### Target Debye temperature of AlSb (zinc blende) and the corresponding share of Sb replaced by P

Calculations with PET-OMAD-S in UPET were used to find the share of Sb replaced by P at which AlSb (zinc blende) attains a Debye temperature of 512.76 K, within 10.00 K. Only the values 0, 25, 50, 75 and 100 % can be sampled in the calculations.

The first run, at 75 %, gave 412.80 K. As the value was too low and the direction of change was not yet known, a second run was made at 25 %. It gave 304.91 K.

As the value moved away from the target, the next run was placed at 100 %, on the other side. It gave 518.04 K. This lies within the tolerance, and the search was ended after three runs. Interpolation between the runs places exactly 512.76 K at about 98.7 %.